Finding the biaxial strain in the (010) plane at which Nd2Zn3Tl3 (Pmmm) reaches a wanted density

We look for the biaxial strain in the (010) plane at which Nd2Zn3Tl3 (Pmmm) has a density of 9.27 g/cm³ (to within 0.01 g/cm³), using PBE in VASP. Runs can be performed at -1.6, -0.8, 0, +0.8 and +1.6 %, but not at any intermediate setting.

At 0 %, the first result is 9.11 g/cm³.

The value we have is too low, and stretching a crystal usually lowers its density. This places the next run at -0.8 %, which returns 9.19 g/cm³.

A linear estimate from the last two results points to about -1.60 %, so we run at -1.6 % and obtain 9.27 g/cm³.

That result meets the target of 9.27 g/cm³ within the tolerance, and we stop after three runs.